I wanted to find the biaxial strain in the (0001) plane at which Hf2Se3S (P3m1) has a mean nearest-neighbour distance of 2.6372 Å (tolerance 0.0020 Å), so I ran MACE 0.3.16 with MACE-MPA-0+D3(BJ) at several settings. Runs are possible only at -2, -1, 0, +1 and +2 %.

I started at +1 % and got 2.6281 Å. The value so far was too low. Since stretching a crystal usually moves its atoms apart, I knew which side to go to, and the next run at +2 % gave 2.6360 Å. That falls within the tolerance, so I did not need further runs. It took two runs in all.